Which of the crystals of space group R3m meets the volume per atom target

The question is which of 17 crystals of space group R3m reaches a volume per atom of 13.262 Å³, within 0.900 Å³. Candidates are calculated one after another using HISS in the unnamed plane-wave code. The mean atomic mass is already known for every candidate and is listed below.

| candidate | mean atomic mass (u) |
|---|---|
| ZnS | 49 |
| AlCdBiTe | 119 |
| Al2GaIn2N5 | 42 |
| ZnInPTe | 85 |
| Al2GaIn2Sb5 | 96 |
| ZnInAsTe | 96 |
| KNbO3 | 36 |
| LaSbO3 | 62 |
| HfTaCN | 96 |
| TaNbCN | 75 |
| MgGaInO4 | 39 |
| ScSbO3 | 43 |
| BiSb | 165 |
| Al2GaIn2P5 | 51 |
| GaCdBiTe | 130 |
| MgGaInSe4 | 75 |
| Al2GaIn2As5 | 73 |

Among crystals of space group R3m, a higher mean atomic mass has mostly gone with a larger volume per atom in earlier results, so that guides which candidate to try. A first calculation for AlCdBiTe gives 32.968 Å³. The value lies above the target. A lower mean atomic mass is called for, and KNbO3, at 36 u, gives 12.711 Å³. This is the crystal sought, and the search ends.